For VPt (Pmma), the strain along [001] under uniaxial stress is sought at which the density equals 14.719 g/cm³ to within 0.020 g/cm³. The density is calculated with PBEsol using the unnamed code. It should be recorded that runs were possible at 0, +1.5, +3 and +4.5 % and at no other settings.

A first calculation was made at 0 %. It gave 14.818 g/cm³. Since the value so far is too high and stretching a crystal usually lowers its density, the search continued with +1.5 %. This run gave 14.708 g/cm³. The target is thus met within the tolerance, and the search concludes. Interpolation between the runs places exactly 14.719 g/cm³ near +1.35 %.